Which of 16 crystals of space group Pm that contain phosphorus has a formation energy of -0.452 eV/atom, within 0.010 eV/atom? Candidates are calculated one at a time, using PBEsol in Quantum ESPRESSO 7.5.

For every candidate, the mean atomic mass is already known:

| candidate | mean atomic mass (u) |
|---|---|
| Al2Ga2AsP3 | 45.16 |
| Ga4SbAs2P | 72.68 |
| GaIn2SbAsP | 87.84 |
| AlGa2In5Sb5P3 | 90.14 |
| AlGaIn2As3P | 72.76 |
| AlGa3Sb3P | 79.05 |
| Ga2In2SbAs2P | 83.96 |
| Ga4In4SbAs6P | 83.78 |
| Al2GaIn5Sb5P3 | 87.47 |
| FeRuSiP | 53.99 |
| Al3GaSbAs2P | 56.66 |
| AlGa7Sb2P6 | 59.03 |
| Al4Ga2As3P3 | 47.09 |
| Ga6Sb2AsP3 | 69.14 |
| Al5Ga2InAs6P2 | 56.29 |
| Al2Ga2InAs3P2 | 59.49 |

Earlier results for crystals of space group Pm that contain phosphorus show a trend. Those with a higher mean atomic mass mostly have a higher formation energy. This guides the choice. Candidate one is AlGaIn2As3P. Result: -0.285 eV/atom. The value lies above the target. A candidate with a lower mean atomic mass is needed. Al5Ga2InAs6P2, at 56.29 u, gives -0.394 eV/atom. A straight line through the last two results puts the target at a mean atomic mass of about 47.53 u. Of the remaining candidates, Al4Ga2As3P3 comes nearest, at 47.09 u. It gives -0.448 eV/atom. This is the crystal sought. The search ends.